The question is at which biaxial strain in the (100) plane the mean nearest-neighbour distance of MnO2 (rutile) reaches 1.8881 Å, within 0.0004 Å. Calculations with PBE in SIESTA answer it. Only the settings -1.5, -1, -0.5 and 0 % are available for runs.

Run 1: 0 %. Result: 1.8911 Å. Status: the value is too high. Known relation: stretching a crystal usually moves its atoms apart. Next setting: -1 %. Result: 1.8858 Å. By a straight line through the last two points, the target lies near -0.57 %. -0.5 % is the nearest setting available. It yields 1.8883 Å. The condition is fulfilled. No further runs are needed.